I search 13 crystals that contain tantalum for a density of 14.1 g/cm³, within 0.3 g/cm³. Each candidate gets its own PBE calculation in GPAW 26.7.0. The mean atomic mass is known for all candidates, as listed below.

| candidate | structure | mean atomic mass (u) |
|---|---|---|
| ZrTaAlC | P6_3mc | 78 |
| Ta2VSi6 | C222 | 65 |
| TaVO5 | Cmcm | 45 |
| Ta2NbSi6 | C222 | 69 |
| Ta2S5 | Pmm2 | 75 |
| Ta2AsP | Imm2 | 117 |
| TaBi | I4_1md | 195 |
| Ta2WCN2 | Amm2 | 98 |
| TaMoN2 | Pnnm | 76 |
| TiTaCN | P3m1 | 64 |
| TaNbV2O8 | Pmmm | 42 |
| TiTa | CsCl type | 114 |
| TaVN2 | Pmm2 | 65 |

For crystals that contain tantalum, earlier results show the mean atomic mass and the density mostly rising together. I use this to pick the next candidate.

1. My first calculation is for ZrTaAlC and gives 8.2 g/cm³.
2. The result falls short, so a crystal with a higher mean atomic mass comes next. For Ta2AsP (117 u) I get 11.6 g/cm³.
3. Too low, so I move to a higher mean atomic mass. TaBi has 195 u and comes out at 14.0 g/cm³.

It falls within the tolerance, so this crystal is the one, found after three runs.